Sought is the share of Mo replaced by Ta at which WMo3 (Cmmm) has a lattice parameter b of 4.459 Å, within 0.001 Å. Calculations with PET-OMAD-S in UPET 0.3.1 are used. The settings available for runs are limited to 0, 3.7, 8.33 and 16.67 %.

Starting at 8.33 %, the result is 4.452 Å. The value is too low. To find which way to go, a run at 3.7 % is made, giving 4.447 Å. From a straight line through the last two results, the target is expected at about 14.8 %. The run at 16.67 %, the nearest possible, gives 4.459 Å. With this, 4.459 Å is matched within the tolerance after three runs, and the search is closed.